For 12 films that contain iron, the net spin moment per atom is computed one by one with WC using SIESTA 5.4.2, until a value of 0.860 μB within 0.060 μB is found. The crystal structures were relaxed beforehand with PBEsol. The density of states near the Fermi level of each candidate is known from earlier calculations and is listed in the following table.

| candidate | crystal structure | film | DOS within 0.2 eV of the Fermi level (states/eV per atom) |
|---|---|---|---|
| Fe3Pt(111) | Cu3Au type | 8.5 Å | 1.14 |
| FeNi2(110) | I4/mmm | 8.7 Å | 0.93 |
| FePt(110) | P4/mmm | 5.7 Å | 0.96 |
| Fe3Si(110) | Fm-3m | 3.9 Å | 1.09 |
| Fe3NiP2(100) | Pmn2_1 | 5.3 Å | 0.93 |
| Fe2Ni3Pt(110) | P4/mmm | 3.6 Å | 1.09 |
| FeBi2(101) | I4/mcm | 10.9 Å | 0.92 |
| RbZrFeAs2(100) | I-4m2 | 8.4 Å | 0.55 |
| FeCo2Ni(100) | I-4m2 | 3.5 Å | 1.29 |
| Fe2CoPt(001) | Cmcm | 6.1 Å | 0.81 |
| Al3Fe2(001) | I4/mmm | 14.2 Å | 0.83 |
| AlFeCo2(110) | Heusler | 8.0 Å | 0.71 |

Among films that contain iron, those with a higher density of states near the Fermi level have mostly been found to have a larger net spin moment per atom as well. The choice is guided accordingly.

The first crystal calculated is Fe2Ni3Pt(110), with a net spin moment per atom of 1.419 μB.

As the value lies above the target, FeBi2(101) is selected, having a lower density of states near the Fermi level of 0.92 states/eV per atom. It gives 0.806 μB.

This is the crystal that was sought, and the search ends after two runs.